Our question: which of 12 crystals that contain scandium has a density of 6.031 g/cm³, within 0.200 g/cm³? We calculate the density for one candidate at a time, with r2SCAN in the unnamed code. To guide the choice, we use the mean atomic mass. It is known for all candidates, as listed below.

<table>
<tr><th>candidate</th><th>structure</th><th>mean atomic mass (u)</th></tr>
<tr><td>Lu3ScS4</td><td>Pm-3m</td><td>87.3</td></tr>
<tr><td>Sc2AlRu</td><td>P4/mmm</td><td>54.5</td></tr>
<tr><td>YScF6</td><td>C2</td><td>31.0</td></tr>
<tr><td>ScRh3B</td><td>Pm-3m</td><td>72.9</td></tr>
<tr><td>ScRh3C</td><td>Pm-3m</td><td>73.1</td></tr>
<tr><td>Y3Sc2InP6</td><td>P3m1</td><td>54.8</td></tr>
<tr><td>BaScO3</td><td>cubic perovskite</td><td>46.1</td></tr>
<tr><td>Y2Sc2In3N7</td><td>Imm2</td><td>50.7</td></tr>
<tr><td>Sc3BN4</td><td>Cmc2_1</td><td>25.2</td></tr>
<tr><td>ScZn2Ge2</td><td>I4/mmm</td><td>64.2</td></tr>
<tr><td>Ba2ScAl3O8</td><td>P3</td><td>37.8</td></tr>
<tr><td>ScCuSe2</td><td>I-42d</td><td>66.6</td></tr>
</table>

In earlier results for crystals that contain scandium, mean atomic mass and density mostly rise together. So we pick candidates by their mean atomic mass.

First up: Sc2AlRu. We get a density of 5.128 g/cm³.

Since the value is too low, a crystal with a higher mean atomic mass is chosen next. This is ScZn2Ge2, with 64.2 u, and it gives 6.084 g/cm³.

That is our crystal. In total we made two runs.